Sought: the strain along [010] under uniaxial stress that brings the minimum direct gap of W2MoSeS5 (Cm) to 1.66 eV, within 0.02 eV. Each run uses PBE+D3(BJ) in VASP. The choice is limited to -2, -1, 0, +1 and +2 %, since calculations are possible at these settings and at no others.

First, −1 %: the run gives 1.56 eV. Too low, but the direction is not yet clear from a single run. A second run at +1 % gives 1.38 eV. Drawing a straight line through the last two results puts the target near −2.1 %. The run at −2 %, the nearest setting, gives 1.67 eV. This is within the tolerance. The search is complete after three runs.